Exercise: the strain along [100] under uniaxial stress that gives TiWO4 (Cmmm) a chosen volume per atom

Exercise: at which strain along [100] under uniaxial stress does the volume per atom of TiWO4 (Cmmm) reach 11.177 Å³, within 0.010 Å³? Calculations with PBE in VASP answer this. The available settings are limited to 0, +1.2, +2.4 and +3.6 %.

We begin at 0 % and obtain 11.092 Å³. So far the result is too low, and stretching a crystal usually gives it more volume. This points to +1.2 %, which gives 11.172 Å³. The result meets the target 11.177 Å³ within the tolerance, so no further run is needed.